### Searching among crystals that contain phosphorus for a chosen maximum zone-centre phonon frequency without LO shift

Which of 16 crystals that contain phosphorus has a maximum zone-centre phonon frequency without LO shift of 597.34 cm⁻¹, within 20.00 cm⁻¹? To answer this, the maximum zone-centre phonon frequency without LO shift of one candidate after another is calculated with PET-MAD-S 1.6 in UPET. The bulk modulus of each candidate is already known from earlier calculations and is listed in the table below.

| candidate | structure | bulk modulus (GPa) |
|---|---|---|
| AlGa2As2P | I-4m2 | 69.30 |
| Mg2MoP2F | P-6m2 | 88.43 |
| AlGaIn4P6 | Cm | 69.01 |
| Al3Ga3P2N4 | Cm | 147.59 |
| Cd2Ge2AsP3 | C2 | 67.84 |
| Ga8Sb2As3P3 | Pm | 63.87 |
| Sc2In2P3F3 | C2 | 51.97 |
| AlGaSbP | R3m | 62.47 |
| Al2PN | P4/mmm | 161.94 |
| Rb4PCl | P-6m2 | 13.43 |
| AlInBiP | Pmm2 | 53.66 |
| Ga2PN | P-4m2 | 122.67 |
| Al2GaPN2 | Cm | 151.98 |
| Cs2AuPCl6 | P4/mmm | 28.08 |
| BaLi4P2 | I4_1/amd | 29.23 |
| Al2B3As2P3 | Imm2 | 109.07 |

Previous work on crystals that contain phosphorus indicates that a higher bulk modulus usually accompanies a higher maximum zone-centre phonon frequency without LO shift. This relation helps decide which candidate to try next.

1. The first calculation, for Sc2In2P3F3, yields a maximum zone-centre phonon frequency without LO shift of 443.38 cm⁻¹.
2. The value is below the target. The next candidate therefore has a higher bulk modulus: Mg2MoP2F, at 88.43 GPa, gives 606.56 cm⁻¹.

This is the crystal the search was looking for, so no further candidates need to be checked.